# Pressure required for a given effective hole mass of W3MoSe8 (Pmm2)

Question: at which pressure does the effective hole mass of W3MoSe8 (Pmm2) reach 0.773 mₑ, within 0.008 mₑ? Calculations with PBE+D3(BJ) in VASP are used to answer it. Runs are possible only at the following settings: 0, 1.5, 3 and 6 GPa.

The first run, at 0 GPa, gives 0.882 mₑ.

Because the starting setting lies at the edge of the range and its result is too high, the remaining settings all lie on one side. Of these, 1.5 GPa is run next and yields 0.821 mₑ.

A straight line through the last two runs reaches the target at about 2.7 GPa. The nearest available setting is 3 GPa, which gives 0.775 mₑ.

The result matches 0.773 mₑ within the tolerance. The search ends here.